Locating a chosen longitudinal speed of sound among crystals of three elements

The task is to find, among 12 crystals of three elements, one whose longitudinal speed of sound is 4.4 km/s within 0.3 km/s. Candidates are calculated one by one with GFN1-xTB, using tblite 0.8.0. As a starting point, the volume per atom of each candidate is taken from earlier calculations and shown in the table.

| candidate | structure | volume per atom (Å³) |
|---|---|---|
| AlGa2P3 | P3m1 | 22.11 |
| Ga4SbAs3 | P6_3mc | 25.26 |
| AlB4N5 | R3m | 6.93 |
| GeSnC14 | Amm2 | 7.17 |
| Ga5InP6 | Cm | 22.91 |
| TiSi3C4 | Amm2 | 11.32 |
| TiV2C3 | Immm | 8.87 |
| Si4Ge7Sn3 | R3m | 25.11 |
| Si4GeSn | Pmma | 23.81 |
| Ga3InAs4 | P-4m2 | 24.35 |
| Al2GaAs3 | Cm | 22.44 |
| In3As2P | Cmc2_1 | 27.52 |

Previous results for crystals of three elements indicate that a larger volume per atom mostly comes with a lower longitudinal speed of sound. Candidates are chosen with this in mind. The search starts with GeSnC14. Its longitudinal speed of sound is 11.6 km/s. Being too high, the value points to a larger volume per atom. Accordingly, Ga4SbAs3 (25.26 Å³) is calculated next, giving 4.3 km/s. The crystal sought is therefore this one, found within the tolerance of the target after two runs.